There are 11 crystals with the wurtzite structure to choose from, and the target is an elastic constant C13 of 41 GPa, within 3 GPa. Each candidate gets its own PET-OMAD-S+D3(BJ) calculation in UPET 0.3.1. For every candidate, the volume per atom is known from previous calculations:

```
candidate  volume per atom (Å³)
CdS                        24.0
InN                        15.2
CdSe                       27.3
ZnO                        11.6
InAs                       27.4
InSb                       33.3
CdTe                       33.0
AlN                        10.3
AlAs                       22.2
InP                        24.7
AlP                        20.0
```

Earlier results for crystals with the wurtzite structure show that those with a larger volume per atom mostly have a lower elastic constant C13, which helps guide the choice.

1. The search starts with CdTe, which gives 32 GPa.
2. Since the value is below the target, InAs follows, its volume per atom of 27.4 Å³ being smaller. It returns 35 GPa.
3. Joining the last two results with a straight line points to a volume per atom of roughly 16.2 Å³. That makes InN, with 15.2 Å³, the next choice. It returns 96 GPa.
4. A straight line through the last two results puts the target at a volume per atom of about 26.2 Å³. Of the candidates left, CdSe comes nearest (27.3 Å³), and it gives 42 GPa.

This is the crystal the search was looking for, found after four runs.